Selection by band gap within crystals with the antifluorite structure

Among 15 crystals with the antifluorite structure, a crystal is sought whose band gap lies within 0.100 eV of 2.054 eV. The band gap is obtained candidate by candidate from PBE calculations in Elk 10.4.9. Before the present calculations, PBEsol had been used to relax the crystal structures. The table below gives the known mean atomic mass for every candidate.

| candidate | mean atomic mass (u) |
|---|---|
| K2O | 31.40 |
| Mg2Sn | 55.77 |
| Zn2Au | 109.24 |
| Na2Te | 57.86 |
| K2Te | 68.60 |
| Li2O | 9.96 |
| In2Au | 142.20 |
| Ti2Co | 51.56 |
| Ga2Pt | 111.51 |
| Al2Pt | 83.01 |
| Ti2Ru | 65.60 |
| Li2S | 15.31 |
| Rb2O | 62.31 |
| Li2Se | 30.95 |
| Li2Te | 47.16 |

Among crystals with the antifluorite structure, earlier results indicate that a higher mean atomic mass mostly goes with a smaller band gap. The selection of candidates is guided accordingly. The first candidate is Li2Se, whose band gap comes out as 2.954 eV. Because the result is too high, a candidate with a higher mean atomic mass followed, namely Mg2Sn with 55.77 u. The calculated value is 0.000 eV. From a linear estimate through the last two points, a mean atomic mass of about 38.51 u is expected to meet the target. K2O, with 31.40 u, lies closest, and it gave 1.970 eV. The result matches the target of 2.054 eV, so this is the crystal that was looked for.